### A computational search of crystals of space group Cm for a specified effective electron mass

This search targets an effective electron mass of 0.061 mₑ, within 0.010 mₑ, among 9 crystals of space group Cm. Each candidate is calculated separately with PBE in SIESTA 5.4.2. Previous calculations provide the following values of band gap for the candidates:

| candidate | band gap (eV) |
|---|---|
| In2SiGeO7 | 2.03 |
| YAlO3 | 3.32 |
| Na3LiC2O6 | 3.89 |
| ScBiO3 | 2.26 |
| Sc2Ga3InN6 | 1.14 |
| Al4In3As6P | 0.85 |
| HfZn2SnO6 | 1.55 |
| Mg3HgS4 | 1.86 |
| ScAl2GaO6 | 3.43 |

The choice of the next candidate follows a trend seen in earlier results for crystals of space group Cm: a larger band gap mostly accompanies a larger effective electron mass. First, ScBiO3 is calculated, yielding 0.405 mₑ. Since the value lies above the target, we choose Al4In3As6P, a crystal with a smaller band gap (0.85 eV). It returns 0.064 mₑ. No further candidates need to be examined, since this crystal meets the tolerance.